Finding a crystal with a given maximum zone-centre phonon frequency without LO shift among crystals of two elements

For 13 crystals of two elements, the aim was to find one with a maximum zone-centre phonon frequency without LO shift of 263.9 cm⁻¹, within 10.0 cm⁻¹. The maximum zone-centre phonon frequency without LO shift was obtained one candidate at a time, with GFN1-xTB in tblite 0.8.0. Below, each candidate is given with its mean atomic mass, which was known in advance.

```
candidate	structure	mean atomic mass (u)
Ge7Sn	P-43m	78.39
Ti2N	CdI2 type	36.58
Si3Sn	R-3m	50.74
AlAs	zinc blende	50.95
Si7Sn	Amm2	39.41
CrW7	C2/m	167.36
GeSn	R-3m	95.67
Si3Sn2	Cm	64.33
SiGe5	P-62m	65.21
Si3Ge2	C2/m	45.90
Ti2O	CdI2 type	37.24
BP	Fmm2	20.89
AlRh7	Fm-3m	93.42
```

Among crystals of two elements, earlier results indicate that the maximum zone-centre phonon frequency without LO shift is mostly lower where the mean atomic mass is higher. This served as a guide in the search.

For AlRh7, the first candidate, the maximum zone-centre phonon frequency without LO shift came out as 276.3 cm⁻¹. The result exceeded the target, and GeSn, whose mean atomic mass was 95.67 u, was chosen for its higher mean atomic mass. It gave 268.6 cm⁻¹. This lies within the tolerance, and the search was stopped after two runs, with this crystal as the result.